We searched for the strain along [0001] under uniaxial stress that gave KNbO3 (R3m) a minimum direct gap of 5.215 eV, within 0.020 eV. The calculations used HSE06@PBE in GPAW 26.7.0. Before these calculations, the structures were relaxed with PBE. We could run the calculations at -2, -1, 0, +1 and +2 % and at no other settings.

The first run was at 0 %. It gave 5.174 eV. The value lay below the target. One run could not tell us which way to move. At −1 %, we got 5.078 eV. We had gone the wrong way. We turned back and ran at +1 %. It gave 5.274 eV. 0 % and +1 % were neighbouring settings. The target of 5.215 eV lay between their results. Neither result was within the tolerance. The closer one was 0 %, at 5.174 eV. A straight line between the two results reached the target at about +0.4 %.